Among 9 crystals of three elements, we look for one with a band gap of 0.73 eV, to within 0.04 eV. Candidates are calculated one after another with PBE in ABINIT. The geometries come from an earlier relaxation with PBEsol. For each candidate, the mean atomic mass is already available:

<table>
<tr><th>candidate</th><th>structure</th><th>mean atomic mass (u)</th></tr>
<tr><td>GeSn2Pb</td><td>P3m1</td><td>129.3</td></tr>
<tr><td>Si7SnC8</td><td>P3m1</td><td>25.7</td></tr>
<tr><td>ReMoO6</td><td>P4mm</td><td>47.3</td></tr>
<tr><td>NbVN2</td><td>P4/mmm</td><td>43.0</td></tr>
<tr><td>Al2SbAs</td><td>P-4m2</td><td>62.7</td></tr>
<tr><td>CaGeN2</td><td>R-3m</td><td>35.2</td></tr>
<tr><td>NbGaC2</td><td>P6_3mc</td><td>46.7</td></tr>
<tr><td>Al2AsP</td><td>P3m1</td><td>40.0</td></tr>
<tr><td>BaSrSi4</td><td>P2/m</td><td>56.2</td></tr>
</table>

Earlier results for crystals of three elements show that those with a higher mean atomic mass mostly have a smaller band gap. This guides the choice of the next candidate.

1. First candidate: CaGeN2, with 0.82 eV.
2. Too high. Next is a crystal with a higher mean atomic mass, namely Al2AsP (40.0 u), which gives 1.70 eV.
3. Al2AsP breaks the rule of thumb: its result is further from the target. Other factors than the mean atomic mass matter here. The search continues. Since the value exceeds the target, we move to a higher mean atomic mass and take Al2SbAs, whose mean atomic mass is 62.7 u. The result is 0.71 eV.

This crystal meets the target 0.73 eV within the tolerance, so it is the one sought. The search ends after three runs.